**Searching crystals that contain gallium for a target elastic constant C12**

Goal of this workflow: among 9 crystals that contain gallium, find one whose elastic constant C12 is within 2.00 GPa of 40.82 GPa. The candidates are calculated one at a time in VASP at the r2SCAN level. The table below lists the formation energy of each candidate, taken from earlier calculations.

```
candidate           formation energy (eV/atom)
Y2GaN3 (I4/mmm)                          -1.26
Al2GaInSb4 (P-4m2)                       -0.24
Ga4SbAs3 (P6_3mc)                        -0.37
Ga4SbAs3 (P-43m)                         -0.37
GaIn3H12 (R-3m)                           0.26
Y3GaP4 (Pm-3m)                           -1.28
AgGaS2 (I-42d)                           -0.64
Al4GaAs3N2 (I-4m2)                       -0.56
Al4GaIr5 (P4/mmm)                        -0.94
```

The search draws on a trend seen in earlier results for crystals that contain gallium: a higher formation energy mostly comes with a lower elastic constant C12.

First up is Al4GaAs3N2. The calculation gives an elastic constant C12 of 56.45 GPa.

The result is above the target. Next is Ga4SbAs3 (P6_3mc), whose formation energy is higher at -0.37 eV/atom, and it comes out at 42.06 GPa.

This is the crystal we were looking for, and the search ends here.